Take 14 crystals of space group P-6. We're looking for a Young's modulus of 310.8 GPa, to within 10.0 GPa. We compute one candidate at a time, with PET-OMat-S in UPET. Here is what earlier calculations give for the volume per atom of each candidate.

```
candidate    volume per atom (Å³)
Si3Pb3N8                    14.12
Hf3ZnGa3Co2                 15.86
AlPd6BBi                    15.35
Hf3Co3SiGe2                 14.97
Ir3Mo3SiGe2                 15.02
Ni6Si2Ge                    11.36
Zr2HfW3N6                   11.91
Mn6AlBSb                    12.72
Ta3Nb2VN6                   11.30
TiTa2N3                     11.21
La3Mg3GaTl2                 27.78
Fe6AsP2                     11.45
Hf6AlBSb                    19.52
Ta2NbC3                     12.32
```

For crystals of space group P-6, a larger volume per atom mostly goes with a lower Young's modulus. That is what earlier results show. So it guides our choice.

The first run is Ir3Mo3SiGe2, and it gives 232.3 GPa. Too low. So next we want a smaller volume per atom. That's Zr2HfW3N6, at 11.91 Å³. It gives 370.1 GPa. A linear estimate from the last two results says: volume per atom near 13.25 Å³. The nearest candidate left is Mn6AlBSb, with 12.72 Å³. Result: 130.7 GPa. Below target. Next is Ta2NbC3, whose volume per atom is smaller, at 12.32 Å³. We get 311.5 GPa. That does it. The value for Ta2NbC3 is 311.5 GPa, within range of 310.8 GPa.